The goal is a minimum direct gap of 3.739 eV, within 0.100 eV. We test 11 crystals of three elements one by one, using HSE06 in VASP. The crystal structures were relaxed with r2SCAN beforehand.

The table lists the mean atomic mass of each candidate, which is already known.

```
candidate	mean atomic mass (u)
BaMg2P2 (P-3m1)	49.6
LaInO3 (Pnma)	60.3
La2PN (P4/nmm)	80.7
Ba2AuSb (Heusler)	148.3
ScNbO4 (P-4m2)	33.6
Pt2PN3 (P2_1)	77.2
BaMg2N2 (P-3m1)	42.8
Zn8Te7Se (Pmm2)	93.5
NaTaN2 (R-3m)	58.0
ScAl3N4 (Pm)	22.7
ZnGeO3 (R3c)	37.2
```

For crystals of three elements, mean atomic mass and minimum direct gap mostly move in opposite directions in earlier results. A higher mean atomic mass therefore suggests a smaller minimum direct gap.

The first candidate is NaTaN2. Its minimum direct gap comes out at 2.860 eV. Since this is too low, a crystal with a lower mean atomic mass is taken next: ZnGeO3, with a mean atomic mass of 37.2 u, which gives 3.683 eV. The result is close enough to 3.739 eV, so this is the crystal looked for.